# Progress on adjusting biaxial strain in the (0001) plane to bring the density of GaGe2SbTe5 (P3m1) to a target value

We want to find the biaxial strain in the (0001) plane at which the density of GaGe2SbTe5 (P3m1) comes to 6.354 g/cm³, to within 0.009 g/cm³, using rev-vdW-DF2 calculations in VASP. The available settings are -1.5, -0.75, 0, +0.75 and +1.5 %, and any answer must come from this list.

The search begins at -0.75 %, with a result of 6.377 g/cm³. Our current value was too high. Physics helps here: stretching a crystal usually lowers its density. That fixes the side of the next setting, 0 %, and the run there gave 6.333 g/cm³. The search ends without a match. The target, 6.354 g/cm³, falls between the results for the neighbouring settings -0.75 % and 0 %, and both lie outside the tolerance. We report 0 %, with 6.333 g/cm³, as the closest. A linear interpolation suggests the target would be reached at about -0.36 %.